**Locating the biaxial strain in the (110) plane that yields a desired density for La6InCdC2 (P4/mmm)**

This section locates the biaxial strain in the (110) plane at which the calculated density of La6InCdC2 (P4/mmm) equals 6.490 g/cm³, within 0.009 g/cm³. All runs use PBEsol in VASP. The accessible settings are restricted to 0, +0.8, +1.6 and +2.4 %.

We start at 0 % and obtain 6.549 g/cm³. The value obtained so far is too high. It is known that stretching a crystal usually lowers its density, so the search moves to +0.8 % and obtains 6.486 g/cm³. The search is complete after two runs, since this value matches the target within the tolerance. Between the runs, the exact value of 6.490 g/cm³ corresponds to about +0.749 %.